Finding the biaxial strain in the (0001) plane that gives Na2TaNbO6 (R3) the wanted band gap

Calculations with CP2K at the PBE level are employed to determine the biaxial strain in the (0001) plane at which the band gap of Na2TaNbO6 (R3) equals 2.53 eV within 0.01 eV. Only the settings -3, -1.5, 0, +1.5 and +3 % are accessible to the calculations, which restricts the comparison to these points.

At -1.5 %, the initial calculation yields 2.72 eV. This value is too high, and since a single run cannot show which direction to take, a second run is made at 0 %, giving 2.63 eV. Drawing a straight line through the last two points suggests roughly +1.7 %, so the run is made at the nearest setting, +1.5 %, which yields 2.57 eV. A straight line through the last two runs reaches the target at about +2.5 %, and the nearest available setting, +3 %, gives 2.52 eV. The result is therefore close enough to the target, and the search concluded after four runs.